## Looking through crystals that contain sulfur for the right maximum zone-centre phonon frequency without LO shift

Among 14 crystals that contain sulfur, we looked for a crystal whose maximum zone-centre phonon frequency without LO shift came to 239.92 cm⁻¹, to within 20.00 cm⁻¹, running rev-vdW-DF2 in VASP for one candidate at a time. From earlier calculations we already had the mean nearest-neighbour distance of each candidate, listed below.

```
candidate    structure  mean nearest-neighbour distance (Å)
Al2SeS              Cm                                2.378
AlGePS            P3m1                                2.342
WMo3S8           P-6m2                                2.411
Li2C2SN2O           Pm                                1.451
Hg2SeS            Amm2                                2.694
Ga2SeS             R3m                                2.417
BPS4              I222                                1.961
InS           P6_3/mmc                                2.543
MgPbS2             R3m                                2.549
GaInS2              Cm                                2.418
IrSO              P3m1                                2.196
Mg2Sc2Te2S3      P-3m1                                2.556
WMoSe2S2         P-6m2                                2.478
SnS               Cmcm                                2.604
```

We relied on a trend from earlier results for crystals that contain sulfur: a larger mean nearest-neighbour distance mostly came with a lower maximum zone-centre phonon frequency without LO shift.

We picked WMo3S8 to start with, and it came out at 461.12 cm⁻¹. The value was too high. Next came MgPbS2, a crystal with a larger mean nearest-neighbour distance (2.549 Å), and it gave 329.76 cm⁻¹. The linear estimate from the last two results gave a mean nearest-neighbour distance of about 2.643 Å for the target. Nearest among the rest was SnS, at 2.604 Å, with a result of 233.40 cm⁻¹. So this was the crystal we had been looking for.